## Which of the crystals that contain germanium comes closest to a target mean nearest-neighbour distance

Among 10 crystals that contain germanium, which one reaches a mean nearest-neighbour distance of 2.640 Å, within 0.040 Å? Candidates are calculated one by one with PBE in VASP 6.6.1.

The table lists the known mean atomic mass for each candidate.

| candidate | mean atomic mass (u) |
|---|---|
| Zr2HfGeS8 (P-42m) | 57.50 |
| Pd5GePb (R3m) | 115.99 |
| Hf3Ge2PbC2 (Cmm2) | 113.99 |
| PbGeO3 (R3c) | 65.57 |
| ZnGeN2 (P-6m2) | 41.51 |
| TiGeSe4 (Cmmm) | 72.73 |
| SiGe2PbO8 (Pmmm) | 42.38 |
| Ge2SeS (P4/mmm) | 64.07 |
| Si2GeSn3O12 (P2) | 37.61 |
| GeBi2Te3S (Imm2) | 129.35 |

The choice is guided by a trend seen in earlier results for crystals that contain germanium: a higher mean atomic mass mostly goes with a larger mean nearest-neighbour distance.

A first run on GeBi2Te3S yields 2.784 Å.

Too high. Moving to a lower mean atomic mass, the next candidate is Hf3Ge2PbC2 at 113.99 u, giving 2.300 Å.

Based on a straight line through the previous two results, a mean atomic mass of about 124.78 u should do it. That makes Pd5GePb (115.99 u) the best choice left, and it gives 2.577 Å.

After three runs, I have to report no hit. The guiding rule, together with what the runs gave, puts the mean atomic mass of the wanted crystal between 115.99 u and 129.35 u, with 2.640 Å as the aim. No candidate left untried falls there. Nearest was Pd5GePb, with 2.577 Å.